# Screening crystals of space group I4/mmm that contain oxygen for a target formation energy

The task is to find, among 10 crystals of space group I4/mmm that contain oxygen, a crystal whose formation energy is −2.31 eV/atom within 0.10 eV/atom. Each candidate is computed in turn with PBEsol in CP2K. Earlier calculations give the following values of volume per atom for the candidates.

| candidate | volume per atom (Å³) |
|---|---|
| Sr2HfO4 | 14.9 |
| Cd5Se4O | 21.2 |
| Ba3Sn2O7 | 16.0 |
| Ba4TiTa2FeO12 | 13.4 |
| Sn5Se4O | 25.5 |
| Ta2O5 | 18.5 |
| Sr2TiO4 | 13.5 |
| Sr4P2O | 26.2 |
| Sr4Ti3O10 | 12.6 |
| Sn2Pb3O7 | 15.1 |

Here we rely on earlier results for crystals of space group I4/mmm that contain oxygen, in which a larger volume per atom mostly goes together with a higher formation energy.

A first calculation on Sn5Se4O returns −0.46 eV/atom. To bring the value down, Ba3Sn2O7 is calculated (volume per atom 16.0 Å³, smaller): −2.28 eV/atom. This is the crystal we were looking for, so the search ends.